## Finding the pressure that gives LiBiO3 (R-3c) a chosen volume per atom

The question is at which pressure the volume per atom of LiBiO3 (R-3c) reaches 11.609 Å³, within 0.030 Å³. We answer it with r2SCAN calculations in the unnamed code. Keep in mind that calculations are possible at 0, 2.5, 5 and 7.5 GPa and at no other settings.

We begin with 0 GPa, which yields 11.861 Å³. Known from physics: pressure lowers the volume per atom. With the current value too high, the search moves to 2.5 GPa and obtains 11.630 Å³. At 2.5 GPa, with 11.630 Å³, the target of 11.609 Å³ is met after two runs.